**Setting the minimum direct gap of CsPt2Se3 (R-3m) through the pressure**

Target: a minimum direct gap of 1.59 eV for CsPt2Se3 (R-3m), within 0.01 eV. The setting varied is pressure, and each run is carried out with HSE06@PBE in GPAW. These calculations start from structures that had already been relaxed with PBE. The workflow supports runs at the following settings only: 0, 2, 4 and 6 GPa.

The search begins with a run at 0 GPa. The result is 1.71 eV. The first run used a setting at the end of the available range, and its result was too high. Only settings on one side therefore remain, and the next to try is 2 GPa, which gives 1.66 eV. Drawing a straight line through the two most recent points suggests about 4.8 GPa. The closest setting that can be used is 4 GPa, yielding 1.59 eV. The result is close enough to 1.59 eV, and the search stops here after three runs.